I wanted to know at which share of Ni replaced by Co the density of VNi4Mo (C2/m) would come to 8.972 g/cm³, within 0.004 g/cm³. This was worked out with PBE calculations in VASP 6.6.1. We were able to run the calculations at 0, 25, 50, 75 and 100 % and at no other settings.

The first run, at 100 %, gave 8.993 g/cm³.

With the first result too high at the outermost setting, only one direction was left to search. I then ran 50 %, and it gave 8.970 g/cm³. Since this lay within the tolerance, no further runs were needed, and two runs had been made in total.